Problem: determine the pressure that gives W2SO9 (Cmmm) a lattice parameter c of 3.7772 Å ± 0.0020 Å. Method: BLYP, as run in SIESTA. Runs can be carried out at 0, 1.5, 3 and 6 GPa, and at no other setting.

A first calculation at 0 GPa gives 3.8198 Å. So far the value is too high. It is known that pressure usually shortens the lattice parameters. The search therefore moves to 3 GPa, with the result 3.7965 Å. From a linear estimate based on the last two runs, the target should be reached at roughly 5.5 GPa. The nearest available setting is 6 GPa, so the next run is made there. It gives 3.7771 Å. Since this value is within the tolerance, no further run is needed. In total, the search took three runs.